## Crystals of space group P-4m2: picking one by its lattice parameter a

Out of 9 crystals of space group P-4m2, we look for one with a lattice parameter a of 4.004 Å, within 0.020 Å, and compute the lattice parameter a one candidate at a time with SG4 in VASP.

Here is the mean atomic mass for all the candidates, known before we begin:

<table>
<tr><th>candidate</th><th>mean atomic mass (u)</th></tr>
<tr><td>Ti2Al2Cu2PtRh</td><td>72</td></tr>
<tr><td>Ga3CuP2Te2</td><td>74</td></tr>
<tr><td>AlAgS2</td><td>50</td></tr>
<tr><td>AlAgSe2</td><td>73</td></tr>
<tr><td>Ti2Al2Cu2PtIr</td><td>83</td></tr>
<tr><td>In3AgP2Se2</td><td>84</td></tr>
<tr><td>Ga3CuP2S2</td><td>50</td></tr>
<tr><td>AlAgTe2</td><td>98</td></tr>
<tr><td>Ti2Al2Cu2PdPt</td><td>72</td></tr>
</table>

For crystals of space group P-4m2, earlier results tell us something useful: when the mean atomic mass is higher, the lattice parameter a is mostly larger too. So we let the mean atomic mass steer the search. We try In3AgP2Se2 first and find 4.170 Å. Too high. We move to a lower mean atomic mass and take Ga3CuP2Te2, whose mean atomic mass is 74 u. It gives 4.006 Å. That is the one we want, so we stop the search after two runs.